# Selection of a crystal by band gap from crystals that contain hafnium

The target was a band gap of 6.821 eV, within 0.200 eV, among 13 crystals that contain hafnium. Each candidate was calculated separately with HSE06@PBE in GPAW. Before these calculations, all structures had been relaxed using PBEsol.

The known values of mean atomic mass for the candidates were:

| candidate | structure | mean atomic mass (u) |
|---|---|---|
| Hf3SnS8 | I-42m | 75.89 |
| MgHfS3 | P4mm | 59.80 |
| Zr2HfO6 | Immm | 50.77 |
| Zr3HfO8 | Pmmm | 48.35 |
| ZrHfGe2O6 | P4/mmm | 51.10 |
| HfSiCO6 | P1 | 34.95 |
| HfSi2GeO8 | C222 | 36.27 |
| Sr2ZrHfO6 | P4/mcc | 54.09 |
| Zr2HfN4 | Imma | 59.57 |
| HfZnO3 | R32 | 58.37 |
| HfSi5Ge6 | C2 | 62.89 |
| Hf2GeSnO8 | P-4m2 | 56.36 |
| Hf3Si3N8 | C2 | 52.27 |

Since earlier results for crystals that contain hafnium had mostly paired a higher mean atomic mass with a smaller band gap, this relation was used to pick the next candidate. The first candidate, HfZnO3, gave a band gap of 5.268 eV. This was too low, so a crystal with a lower mean atomic mass came next: Zr2HfO6, with 50.77 u. It gave 5.465 eV. Since the value was below the target, the search moved to a lower mean atomic mass with Zr3HfO8, at 48.35 u, which gave 5.430 eV. With Zr3HfO8, the result went the wrong way despite the rule of thumb, which showed that the mean atomic mass alone did not settle the matter. The search was continued. A result that low called for a lower mean atomic mass. The next candidate, HfSi2GeO8, with a mean atomic mass of 36.27 u, gave 5.444 eV. The result fell short of the target, and HfSiCO6, whose mean atomic mass was 34.95 u, was chosen for its lower mean atomic mass. It gave 6.795 eV. The result matched the target of 6.821 eV within the tolerance, so this crystal was the one sought.